My aim was to find a crystal among 13 crystals of three elements with a band gap of 1.72 eV, allowing a deviation of 0.10 eV. Each candidate was calculated separately with HSE06 in VASP. For every candidate the mean atomic mass was known beforehand, as shown in the table.

```
candidate        mean atomic mass (u)
Sn2SeS3 (R-3m)                     69
AuIrSe2 (R-3m)                    137
MgSnAs2 (I-42d)                    73
SnPbO3 (I4/mcm)                    75
NaScS2 (R-3m)                      33
Si3Sn3N8 (C2)                      39
MgZrN2 (R-3m)                      36
ScInN2 (P4/nmm)                    47
SrCdO2 (P4/mmm)                    58
ZnCN2 (I-42d)                      26
ScInN2 (P3m1)                      47
VTlF8 (Amm2)                       41
MgCN2 (I-42d)                      16
```

My choice was guided by a trend in earlier results for crystals of three elements: those with a higher mean atomic mass mostly have a smaller band gap.

I started with Si3Sn3N8, which gave 2.78 eV.

The value was too high. I therefore picked Sn2SeS3, with a higher mean atomic mass of 69 u, and got 1.66 eV.

This crystal is the one I was looking for, so the search ended there.